## Target minimum direct gap: a search among crystals that contain oxygen

This workflow searches 11 crystals that contain oxygen for a minimum direct gap of 0.465 eV, accepting results within 0.030 eV. Each candidate is calculated in turn with LDA in FLEUR. Structural relaxation was carried out separately, using rVV10, before the properties were calculated.

Below, the candidates are listed together with their mean atomic mass, which is known beforehand.

\begin{tabular}{lrr}
\hline
candidate & structure & mean atomic mass (u) \\
\hline
GePbO2 & P4/nmm & 78 \\
WO2 & P6\_3/mmc & 72 \\
SnO & P4/nmm & 67 \\
ZnSnO2 & P4mm & 54 \\
PbAs2Te2O2 & R-3m & 92 \\
PbTiO3 & P4mm & 61 \\
CaSnO2 & P4mm & 48 \\
GeSnO2 & P4mm & 56 \\
BaSnO2 & P4mm & 72 \\
SnPbO3 & P4mm & 75 \\
SnPbO2 & P4mm & 89 \\
\hline
\end{tabular}

The choice of candidate is guided by earlier results for crystals that contain oxygen: in these, the mean atomic mass and minimum direct gap mostly move in opposite directions, so a higher mean atomic mass points to a smaller minimum direct gap. The first candidate is ZnSnO2, with a calculated minimum direct gap of 1.848 eV. The result lies above the target. We therefore move to a higher mean atomic mass and try SnPbO2 (89 u), which gives 1.862 eV. The result for SnPbO2 moved away from the target, contrary to the rule of thumb, so the mean atomic mass does not determine the outcome on its own. The search continues. As the value exceeds the target, a crystal with a higher mean atomic mass is chosen next. This is PbAs2Te2O2, at 92 u, and the result is 0.475 eV. That matches the target within the tolerance, and the search stops.